Which of 12 crystals of space group Pnma has a transverse speed of sound of 4.6 km/s, within 0.1 km/s? We calculate the transverse speed of sound for one candidate at a time, with PET-OMAD-S in UPET 0.3.1. One property is known from the start: the mean atomic mass. The table lists it for every candidate.

| candidate | mean atomic mass (u) |
|---|---|
| PtSi | 111.58 |
| HfNiSi | 88.42 |
| LaGe | 105.77 |
| HfPdSi | 104.33 |
| CoB | 34.87 |
| TlAgTe | 146.62 |
| PbCl2 | 92.70 |
| Ta2P3 | 90.96 |
| ZrPtSi | 104.80 |
| PdGe | 89.53 |
| HfPtSi | 133.89 |
| LuScS3 | 63.22 |

Earlier results for crystals of space group Pnma show a pattern. Those with a higher mean atomic mass mostly have a lower transverse speed of sound. This guides the choice of the next candidate. First up is LaGe, with a transverse speed of sound of 2.0 km/s. That is too low. So the next crystal should have a lower mean atomic mass. We pick CoB, with 34.87 u. It gives 4.6 km/s. This crystal is the one that was sought, and the search stops.